### Tuning the mean nearest-neighbour distance of Al2BAs3 (Imm2) through the thickness of a film with (010) faces

For Al2BAs3 (Imm2), we look for the thickness of a film with (010) faces that brings the mean nearest-neighbour distance to 2.2527 Å, allowing a deviation of 0.0020 Å, and we do so by running PET-OMat-S+D3(BJ) calculations in UPET. Here the choice is limited: a run can be performed at 5.7, 11.4, 17.1 and 22.8 Å, and at no other setting.

The search opens with a run at 17.1 Å, which gives 2.2219 Å.

Since the result is too low and one point does not reveal the direction, we try 11.4 Å next and obtain 2.2262 Å.

We are moving in the right direction but have not gone far enough. Continuing to 5.7 Å, we obtain 2.2530 Å.

This meets the target of 2.2527 Å within the tolerance, which brings the search to an end.